### Searching crystals of space group P2/m for a target density

I ask which of 13 crystals of space group P2/m has a density of 3.932 g/cm³, within 0.200 g/cm³, and calculate the density one candidate at a time with PBE in VASP. The mean atomic mass is already known for every candidate and is listed below.

| candidate | mean atomic mass (u) |
|---|---|
| Zr3HfS8 | 59.05 |
| HfSnO4 | 60.20 |
| Sb2Se5 | 91.20 |
| Si | 28.09 |
| KTmI4 | 119.27 |
| SrMgTa3Sb | 129.42 |
| PdPt3Se8 | 110.29 |
| Bi | 208.98 |
| Ga2SiS | 49.90 |
| GaBiSe4 | 99.10 |
| MgH2 | 8.77 |
| SrAlO4 | 29.77 |
| TiMoSe4 | 76.62 |

I guide the selection by a trend seen in earlier results for crystals of space group P2/m: a higher mean atomic mass mostly comes with a higher density.

A first calculation for Bi yields 9.901 g/cm³. The result exceeds the target. I therefore choose Sb2Se5, whose mean atomic mass is lower at 91.20 u, and obtain 4.054 g/cm³. The value agrees with 3.932 g/cm³ within the tolerance, so this crystal is the answer to the search.